We look for the pressure that gives ZnAl2O4 (spinel) a minimum optical phonon frequency of 190.49 cm⁻¹, within 0.50 cm⁻¹, using PBEsol calculations in Quantum ESPRESSO. The available runs cover 0, 3, 6 and 12 GPa and nothing in between.

We start at 0 GPa and obtain 187.85 cm⁻¹.
With the first run at an extreme setting already falling short, the search can move in one direction only. It continues with 6 GPa and obtains 193.22 cm⁻¹.
A linear estimate from the last two results points to about 2.9 GPa. We run the nearest available setting, 3 GPa, and get 190.47 cm⁻¹.
This lies close enough to the target to end the search.

For reference, the runs appear below in the sequence in which they were made.

| pressure (GPa) | min. optical phonon at Γ (cm⁻¹) |
|---|---|
| 0 | 187.85 |
| 6 | 193.22 |
| 3 | 190.47 |